Sought: a crystal, out of 12 crystals that contain arsenic, whose volume per atom is within 0.4 Å³ of 29.7 Å³. Method: PBE. Program: GPAW 26.7.0. One candidate per run.

The following table gives the mean atomic mass, known beforehand, for every candidate.

| candidate | structure | mean atomic mass (u) |
|---|---|---|
| GaIn2SbAs2 | Imm2 | 95 |
| KMgAs | P4/nmm | 46 |
| GaInAs2 | C2 | 84 |
| ScAl2As3 | P-6m2 | 54 |
| BiSbAs2O10 | P-1 | 46 |
| In2BSb2As | Pm | 93 |
| Ga5InAs6 | Cm | 76 |
| Al6As5P | P31m | 47 |
| Al3SbAs2 | Cmc2_1 | 59 |
| Ga2BAs3 | Imm2 | 63 |
| AlInBAs2P | C222_1 | 56 |
| K2AgAs | Cmcm | 65 |

Among crystals that contain arsenic, a higher mean atomic mass mostly goes with a larger volume per atom, according to earlier results. The choice of the next candidate follows this trend. The search begins with KMgAs, for which the calculated volume per atom is 27.4 Å³. Below target, so the next choice is ScAl2As3, with a higher mean atomic mass of 54 u. It yields 19.3 Å³. The result for ScAl2As3 moved away from the target, against the rule of thumb. The mean atomic mass is therefore not all that counts. The search continues. Since the result falls short of the target, the search turns to GaIn2SbAs2, whose mean atomic mass is higher, at 95 u. Its result is 29.6 Å³. This is within the tolerance of the target, so this crystal is the one sought.